The question is which of 13 crystals that contain germanium reaches a maximum zone-centre phonon frequency without LO shift of 288.3 cm⁻¹, within 10.0 cm⁻¹. Candidates are calculated one after another using r2SCAN in VASP.

Earlier calculations give the mean nearest-neighbour distance of every candidate:

```
candidate         structure  mean nearest-neighbour distance (Å)
ThRu2Ge2             I4/mmm                               2.6120
Si2GeSn                 R3m                               2.4520
TiGe            zinc blende                               2.5216
Cd2GeO4               I-42d                               1.8962
RbGeBr3    cubic perovskite                               2.9709
CrCo2Ge             Heusler                               2.4629
GeTe                    R3m                               2.8145
NbGe            zinc blende                               2.5227
SiGe                   R-3m                               2.3958
Li3Ge                 Fm-3m                               2.6902
TiCo2Ge             Heusler                               2.5139
VGe2B                  P3m1                               2.2008
Sr6GeO8               Fm-3m                               2.2724
```

The choice follows earlier results for crystals that contain germanium: those with a larger mean nearest-neighbour distance mostly have a lower maximum zone-centre phonon frequency without LO shift.

1. The first candidate is Si2GeSn. Its maximum zone-centre phonon frequency without LO shift comes out as 390.2 cm⁻¹.
2. Since the value is too high, ThRu2Ge2 is tried next for its larger mean nearest-neighbour distance of 2.6120 Å. It gives 285.4 cm⁻¹.

Close enough to 288.3 cm⁻¹, so this crystal is the one looked for.